Task: find which of 9 films that contain niobium has a density of states near the Fermi level of 0.746 states/eV per atom, within 0.020 states/eV per atom. The density of states near the Fermi level is calculated for one candidate at a time with r2SCAN in VASP 6.6.1.

Earlier calculations give the mean nearest-neighbour distance of each candidate:

| candidate | crystal structure | film | mean nearest-neighbour distance (Å) |
|---|---|---|---|
| TiNbN2(001) | I4_1/amd | 4.3 Å | 2.134 |
| NbRh(110) | P4/mmm | 6.0 Å | 2.729 |
| NbAl6W(010) | C2/m | 3.9 Å | 2.604 |
| TiNbC2(110) | P4/mmm | 4.4 Å | 2.130 |
| Nb6C5N(10-10) | P-31m | 13.8 Å | 2.173 |
| Ta3NbC4(010) | C2/m | 6.3 Å | 2.113 |
| Nb2C(100) | Pnma | 16.3 Å | 2.157 |
| NbAlN2(11-20) | R-3m | 4.3 Å | 2.026 |
| NbSi2(0001) | P6_422 | 8.8 Å | 2.568 |

Earlier results for films that contain niobium indicate that those with a larger mean nearest-neighbour distance mostly have a higher density of states near the Fermi level, and the search uses this.

The first candidate is NbRh(110), with a density of states near the Fermi level of 1.004 states/eV per atom. The result lies above the target, so the search moves to a smaller mean nearest-neighbour distance. NbSi2(0001), at 2.568 Å, gives 0.722 states/eV per atom. From a straight line through the last two runs, the target lies near a mean nearest-neighbour distance of 2.582 Å. NbAl6W(010) (2.604 Å) is nearest among the rest and gives 0.754 states/eV per atom. With this crystal the target 0.746 states/eV per atom is met, and the search ends after three runs.